You want to know what strain along [0001] under uniaxial stress brings the transverse strain of Ga2O3 (R-3c) to 0.5 %, give or take 0.1 %. I find out with r2SCAN in VASP 6.6.1. I can run the calculations at -2, -1, +1 and +2 % and at no other settings.

The first run, at -1 %, gives 0.2 %.

At this point the result is too low, and a crystal that is stretched in one direction usually shrinks across it. That points to -2 %, and the run there gives 0.5 %.

This lies within the tolerance, so I stop the search.